The aim was to find which of 8 crystals of space group I4/mmm had a longitudinal speed of sound of 7.9 km/s, within 0.1 km/s. The longitudinal speed of sound was calculated for one candidate at a time with MACE-MPA-0 in MACE. The mean nearest-neighbour distance of each candidate was known from earlier calculations and is listed below.

| candidate | mean nearest-neighbour distance (Å) |
|---|---|
| HfTa2C3 | 2.232 |
| Hf3CN2 | 2.251 |
| Fe2Co6NiSi3 | 2.404 |
| CoNiPt2 | 2.653 |
| Nb8Sn | 2.846 |
| HfTi2CN2 | 2.146 |
| Hf2MoSi6 | 2.619 |
| Ba4BiSb2AsO12 | 2.225 |

The choice of the next candidate was guided by earlier results for crystals of space group I4/mmm: in these, a larger mean nearest-neighbour distance was mostly found together with a lower longitudinal speed of sound. The search started from CoNiPt2, which gave 4.9 km/s. The result was below the target, and the next candidate was chosen with a smaller mean nearest-neighbour distance. This was HfTi2CN2 (2.146 Å), which gave 7.9 km/s. This crystal satisfied the target within the tolerance, and no further candidates were checked.